At which biaxial strain in the (110) plane does the volume per atom of Ca4P2O (I4/mmm) come to 21.890 Å³, within 0.040 Å³? We answer this with rev-vdW-DF2 runs in CP2K. We can run the calculations only at 0, +0.75, +1.5 and +2.25 %.

First run at 0 %: 21.670 Å³. The current value is too low. Because stretching a crystal usually gives it more volume, the search continues with +0.75 % and gets 21.905 Å³. That is within the tolerance. The search takes two runs in total.